The aim is to find the pressure at which the change in volume per atom of Ti4CN3 (Pm-3m) comes to −3.1 %, within 0.1 %. Calculations with PBEsol in the unnamed plane-wave code are used for this. Only the settings 2.5, 5, 7.5 and 10 GPa are available for runs.

Starting at 7.5 GPa, the result is −2.4 %. This is too high. One run does not show which direction to take, so a second run is made at 5 GPa. It gives −1.6 %. A straight line through the last two runs reaches the target at about 9.7 GPa. The nearest setting available is 10 GPa, which gives −3.1 %. This is within the tolerance, and the search ends here.

The following table gives every run described so far, in order of execution.

| pressure (GPa) | change in volume (%) |
|---|---|
| 7.5 | −2.4 |
| 5 | −1.6 |
| 10 | −3.1 |